The aim is to find, among 15 crystals of space group P3m1, a crystal whose minimum optical phonon frequency equals 102.5 cm⁻¹ to within 5.0 cm⁻¹. Candidates are evaluated successively by PET-OMAD-S calculations with UPET 0.3.1. Earlier calculations provide the bulk modulus for every candidate, as summarised in the following table.

| candidate | bulk modulus (GPa) |
|---|---|
| HfNbWC3 | 286.5 |
| ScAl3Ga2N6 | 180.2 |
| Cd2HgTe2Se | 43.3 |
| Ag9Au5 | 131.3 |
| Si3Ge9Sn4 | 58.0 |
| Sc2AlGaN4 | 158.1 |
| TiMoC | 209.4 |
| Mg3Cd3Se2S4 | 54.3 |
| GeSn2C | 72.7 |
| In6AsPN4 | 92.6 |
| Ga3InB2As6 | 73.8 |
| Al2BAs3 | 79.0 |
| GaBPN | 159.7 |
| ZrHf2CN2 | 239.3 |
| Zr3Hf3Al6C10 | 195.8 |

Earlier results for crystals of space group P3m1 show that those with a higher bulk modulus mostly also have a higher minimum optical phonon frequency. This tendency guides the choice of candidates.

The first candidate is GeSn2C, with a calculated minimum optical phonon frequency of 57.5 cm⁻¹. With the result too low, Ag9Au5 is selected for its higher bulk modulus (131.3 GPa). Its calculated value is 14.7 cm⁻¹. Contrary to the rule of thumb, Ag9Au5 moved the result away from the target. Evidently the bulk modulus does not account for everything, and the search goes on. With the result too low, ZrHf2CN2 is selected for its higher bulk modulus (239.3 GPa). Its calculated value is 101.8 cm⁻¹. Accordingly, this is the crystal in question, and the search ends here.